### Picking out one of the crystals of space group Imm2 with a given minimum direct gap

Which of these 10 crystals of space group Imm2 has a minimum direct gap of 5.45 eV, give or take 0.20 eV? We go through them one by one, computing the minimum direct gap with HSE06 in the unnamed code. All crystal structures had been relaxed with PBE before these calculations were run.

To guide the choice, this is the mean atomic mass of every candidate, already known:

| candidate | mean atomic mass (u) |
|---|---|
| Zr3Si3N8 | 33.57 |
| Sc2GeTe3Se | 89.19 |
| Si3Ge3N8 | 29.59 |
| HfPtSe2S2 | 99.27 |
| AlIn2As2P | 72.91 |
| Hf3Si3N8 | 52.27 |
| YScAl2O6 | 28.38 |
| YScInN3 | 48.45 |
| MgZn2O3 | 33.84 |
| LuYAl2O6 | 41.38 |

For crystals of space group Imm2, earlier results show that the mean atomic mass and the minimum direct gap mostly move in opposite directions, with a higher mean atomic mass going along with a smaller minimum direct gap, and that guides the search. The first calculation is for Si3Ge3N8, and the result is 3.33 eV. Since that is too low, YScAl2O6, with a lower mean atomic mass of 28.38 u, is next. Result: 5.57 eV. This is the one we wanted, and the search ends after two runs.